Screening of crystals that contain hafnium for mean nearest-neighbour distance

Which of 10 crystals that contain hafnium has a mean nearest-neighbour distance of 2.1300 Å, within 0.0100 Å? The mean nearest-neighbour distance is calculated for one candidate at a time with PBEsol in GPAW 26.7.0.

The table lists the known mean atomic mass of every candidate.

| candidate | structure | mean atomic mass (u) |
|---|---|---|
| HfTi4N5 | I4/m | 44 |
| HfPbSO2 | P4/mmm | 90 |
| HfTiNb2O8 | I-42m | 45 |
| Hf3SiO8 | C2/m | 58 |
| SrHfO3 | Cmcm | 63 |
| CsKHfF6 | P3m1 | 52 |
| HfV2C3 | Immm | 53 |
| ZrHfPb2O6 | P4mm | 78 |
| BaHfS3 | P4mm | 82 |
| HfTaO4 | P-42_1m | 71 |

For crystals that contain hafnium, earlier results indicate that the mean nearest-neighbour distance mostly rises with the mean atomic mass: a higher mean atomic mass usually means a larger mean nearest-neighbour distance. This informs the selection.

1. Starting with Hf3SiO8, the result is 1.9180 Å.
2. Too low, so the search turns to a higher mean atomic mass, choosing HfTaO4 (71 u), which gives 2.0348 Å.
3. The last two results, joined by a straight line, point to a mean atomic mass near 82 u. Among those left, BaHfS3 at 82 u is closest, and it gives 2.6720 Å.
4. From the last two results, a linear estimate gives a mean atomic mass of about 73 u. The closest candidate left is ZrHfPb2O6 (78 u), which gives 2.1328 Å.

This meets the target of 2.1300 Å within the tolerance, so the crystal is the one looked for.